Which of the crystals that contain lutetium meets the band gap target

Among 12 crystals that contain lutetium, one with a band gap of 3.69 eV, within 0.20 eV, is sought. Each candidate gets its own PBE calculation in Quantum ESPRESSO. Structures were relaxed beforehand with PBEsol.

Candidates with their known mean atomic mass:

```
candidate    structure  mean atomic mass (u)
LuScSi2O7           C2                    35
LuRe6Sn6        P6/mmm                   154
LuScO3          P2_1/m                    54
LuYGa2In4         Pmm2                   108
LuGaAsP           Pmm2                    88
LaLuO3          P2_1/m                    72
LuTa2AlO8           P2                    58
La3LuZr4O14       R-3m                    54
LuAlO3          P2_1/m                    50
LuScAl2O6        P-3m1                    37
LaLuSc2O6           R3                    50
LuBiSb              C2                   169
```

The choice follows earlier results for crystals that contain lutetium: those with a higher mean atomic mass mostly have a smaller band gap.

A first calculation for LuGaAsP gives 0.22 eV. That is below the target, so the next candidate should have a lower mean atomic mass: LuScSi2O7, whose mean atomic mass is 35 u. It gives 4.86 eV. That is too high, so the next candidate should have a higher mean atomic mass: LuTa2AlO8, with 58 u, which gives 3.79 eV. That matches the target of 3.69 eV within the tolerance. Search done after three runs.